# Selecting from crystals of three elements by exciton binding energy

Among 10 crystals of three elements, one with an exciton binding energy of 0.61 eV within 0.03 eV is sought. HSE06+BSE calculations in VASP, one candidate at a time. Before these calculations, all structures were relaxed with PBEsol. The refractive index at 589 nm with excitons of the candidates, from earlier calculations:

| candidate | structure | refractive index at 589 nm, with excitons |
|---|---|---|
| Mg2GeO4 | I-42d | 1.75 |
| SrTiO3 | R3c | 2.47 |
| SrZrO3 | R3c | 2.11 |
| BaMg2O3 | Immm | 2.02 |
| HfTiO4 | P2_1/m | 1.98 |
| ZrHfO4 | P2_1/m | 1.86 |
| BaTiO3 | Amm2 | 2.45 |
| MgTa2O6 | C2/m | 2.10 |
| LiTaO3 | R3c | 2.23 |
| HfSnO4 | P2_1/m | 1.84 |

Earlier results for crystals of three elements show that a higher refractive index at 589 nm with excitons mostly goes with a smaller exciton binding energy. This guides the choice of candidates. Starting with ZrHfO4: exciton binding energy 0.97 eV. Above the target, so a higher refractive index at 589 nm with excitons is tried next. SrZrO3, at 2.11, gives 0.62 eV. Match found after two runs: this crystal meets 0.61 eV within tolerance.